## Finding a target lattice parameter a within crystals of space group P-6m2 that contain iodine

Among 8 crystals of space group P-6m2 that contain iodine, I search for a lattice parameter a of 4.51 Å within 0.05 Å, using r2SCAN+rVV10 in the unnamed code for one candidate after another.

I already have the mean atomic mass for every candidate, as listed here.

```
candidate,mean atomic mass (u)
YPbAsI2,125.0
ScPbPI2,107.4
Ga2IN,70.1
ScPbAsI2,116.2
InPbAsI2,130.1
Al2IN,48.7
In2IN,92.6
LaPbPI2,126.2
```

Among crystals of space group P-6m2 that contain iodine, those with a higher mean atomic mass have mostly shown a larger lattice parameter a in earlier results. I relied on this when selecting candidates.

For Al2IN, the first candidate, I get 3.20 Å.

To bring the value up, I pick ScPbAsI2, with a higher mean atomic mass (116.2 u), and get 4.40 Å.

A linear estimate from the last two results points to a mean atomic mass near 122.4 u. The closest remaining candidate is YPbAsI2, at 125.0 u, which gives 4.60 Å.

The search ends here with no match. Judging by what I have computed and by the rule I followed, the mean atomic mass should lie between 116.2 u and 125.0 u. Among the candidates I have not yet tried, none lies there. Of all the crystals I did compute, YPbAsI2 came closest, with 4.60 Å.